One candidate at a time, the maximum zone-centre phonon frequency without LO shift is calculated with PET-OMAD-S in UPET until one of 12 crystals of space group R3m that contain carbon gives 854 cm⁻¹ within 20 cm⁻¹.

Candidates and their mean nearest-neighbour distance from prior calculations:

```
candidate   mean nearest-neighbour distance (Å)
Si7GeC8                                   1.891
HfMoC                                     2.154
Si5GeC4                                   1.937
GeSn4C5                                   1.970
Ta3W2Si2C3                                2.255
Hf3GeSnC3                                 2.197
Si7SnC8                                   1.898
TaAlSiC                                   2.239
Si7PbC8                                   1.901
ZrSiC2                                    1.972
NaCSN                                     1.642
ScNbCS                                    2.315
```

The choice of candidate relies on earlier results for crystals of space group R3m that contain carbon, in which a larger mean nearest-neighbour distance mostly came with a lower maximum zone-centre phonon frequency without LO shift. First candidate: Si7SnC8, with a maximum zone-centre phonon frequency without LO shift of 896 cm⁻¹. Since the value is above the target, Si5GeC4 follows, with its larger mean nearest-neighbour distance of 1.937 Å. It gives 867 cm⁻¹. The target was 854 cm⁻¹, and this crystal meets it. Search stopped after two runs.